# Determination of the pressure required for a target basal-plane lattice thermal conductivity at 300 K in GaAlN2 (P-4m2)

For GaAlN2 (P-4m2), the pressure required to bring the basal-plane lattice thermal conductivity at 300 K to 191.20 W/(m K), within 3.00 W/(m K), was established by a series of PET-OMAD-S calculations with UPET. The search is limited to the values 0, 4, 8, 12 and 16 GPa, at which calculations can be performed.

A first run at 8 GPa gave 183.10 W/(m K). The value was too low. To establish the direction of the change, a further run was carried out at 0 GPa, which gave 144.18 W/(m K).

As the last step had been taken in the wrong direction, the setting was changed to 16 GPa on the opposite side, where 210.89 W/(m K) was obtained. Linear estimation from the last two runs gives approximately 11.3 GPa. The calculation was therefore performed at 12 GPa, the nearest setting available, and gave 198.49 W/(m K). No setting was found that meets the tolerance. The results for 8 GPa and 12 GPa, two neighbouring settings, lie on either side of 191.20 W/(m K). With 198.49 W/(m K), 12 GPa comes closest. Interpolating linearly between the two results gives an estimate of about 10.1 GPa.